Setting the volume per atom of ZrSe2 (CdI2 type) by varying the biaxial strain in the (0001) plane

At which biaxial strain in the (0001) plane does the volume per atom of ZrSe2 (CdI2 type) reach 25.02 Å³, within 0.06 Å³? Calculations with PBE+D3(BJ) in GPAW 26.7.0 answer this. Runs can only be done at -1, 0, +1 and +2 %. Nothing in between is available.

We start at -1 % and obtain 23.80 Å³. The value so far is too low. Since stretching a crystal usually gives it more volume, the next run moves to +1 %, which gives 24.60 Å³. The linear estimate from the last two runs puts the target near +2.0 %. We run at +2 %, the closest setting, and obtain 24.99 Å³. The target of 25.02 Å³ is met within the tolerance, and the search finishes after three runs.

Below, the runs discussed above are listed in the sequence in which they were performed.

| strain (%) | volume per atom (Å³) |
|---|---|
| -1 | 23.80 |
| 1 | 24.60 |
| 2 | 24.99 |